This search varies the biaxial strain in the (010) plane for Ni2Pd (Immm). The target is a strain normal to the plane of −3.1 %, give or take 0.3 %. The calculations use SevenNet-l3i5 in SevenNet. The runs are limited to -2, -1, +1 and +2 %.

The first run, at +1 %, gives −1.5 %. The value so far is too high. We know that a crystal that is stretched in a plane usually gets thinner across it. This points to +2 % as the next setting. It gives −3.1 %. This is close enough to the target of −3.1 %. The search is complete.